This search looks for the strain along [100] under uniaxial stress that gives YRu2ReSi2 (Cmmm) a uniaxial stress of 2.297 GPa. The tolerance is 0.300 GPa. Each run uses SevenNet-0 in SevenNet. Only -2, -1, +1 and +2 % can be used. Other settings are not available for runs.

First run: at +1 %, the value is 1.208 GPa.

The value so far is too low. It is known that more stretching needs more tensile stress. The next setting is therefore +2 %. It gives 2.357 GPa.

That is close enough to 2.297 GPa. No further runs are needed.

Between the runs, interpolation places exactly 2.297 GPa at roughly +1.95 %.